The task is to find the biaxial strain in the (0001) plane at which BaZrNi10 (P6/mmm) has a strain normal to the plane of 0.671 %, within 0.100 %. The calculations are carried out with PBE in VASP. Calculations are possible at -2, -1, +1 and +2 %, but not at any setting in between.

The first run, at +2 %, gives -1.369 %. The current value is too low, and a crystal that is stretched in a plane usually gets thinner across it. This points towards -1 %, where the result is 0.691 %. That is within the tolerance, so the search finishes after two runs.